The aim is to find the biaxial strain in the (001) plane that gives La2AlRuO6 (I4/m) an in-plane stress of -3.7 GPa, within 0.3 GPa. This is worked out with a series of calculations using PBEsol in Quantum ESPRESSO 7.5. Only -1, -0.5, +0.5 and +1 % are available as settings for the runs.

We start at -0.5 % and get -1.7 GPa.
The value so far is too high. Since more stretching needs more tensile stress, the next setting to try is -1 %, which gives -3.6 GPa.
This is close enough to the target of -3.7 GPa, and the search stops.